## Searching crystals that contain mercury for a given Debye temperature

Target: a Debye temperature of 151 K, within 4 K. Candidates: 14 crystals that contain mercury. Each is calculated in turn with PET-OMat-S+D3(BJ), using UPET 0.3.1.

From earlier calculations, the candidates have the following mean nearest-neighbour distances:

```json
[
  {"candidate": "Hg3TeSeS (P3m1)", "mean nearest-neighbour distance (Å)": 2.662},
  {"candidate": "AlAgHg2Te4 (I-42m)", "mean nearest-neighbour distance (Å)": 2.697},
  {"candidate": "Zn2HgSe2S (Imm2)", "mean nearest-neighbour distance (Å)": 2.439},
  {"candidate": "CdHg3Te3Se (Cm)", "mean nearest-neighbour distance (Å)": 2.758},
  {"candidate": "CsHgSb (P6_3/mmc)", "mean nearest-neighbour distance (Å)": 3.235},
  {"candidate": "MgZn3Hg2Se6 (P31m)", "mean nearest-neighbour distance (Å)": 2.499},
  {"candidate": "Hg5TeSe4 (I-4m2)", "mean nearest-neighbour distance (Å)": 2.698},
  {"candidate": "Mg3Zn3Hg2Se4S4 (P1)", "mean nearest-neighbour distance (Å)": 2.413},
  {"candidate": "HgTe (zinc blende)", "mean nearest-neighbour distance (Å)": 2.838},
  {"candidate": "ZnBeCdHgS4 (Cm)", "mean nearest-neighbour distance (Å)": 2.291},
  {"candidate": "Hg2SeS (Pmc2_1)", "mean nearest-neighbour distance (Å)": 2.594},
  {"candidate": "MgCdHg2SeS3 (Pm)", "mean nearest-neighbour distance (Å)": 2.515},
  {"candidate": "ZnHg2Se3 (I-4m2)", "mean nearest-neighbour distance (Å)": 2.571},
  {"candidate": "CdHg4Te5 (I-4m2)", "mean nearest-neighbour distance (Å)": 2.834}
]
```

Guide: among crystals that contain mercury, earlier results link a larger mean nearest-neighbour distance with a lower Debye temperature in most cases. For Hg5TeSe4, the first candidate, the Debye temperature is 140 K. Since the value is too low, the next candidate has a smaller mean nearest-neighbour distance: Hg2SeS, with 2.594 Å. Result: 148 K. With this result the target 151 K is met, and this crystal is the answer.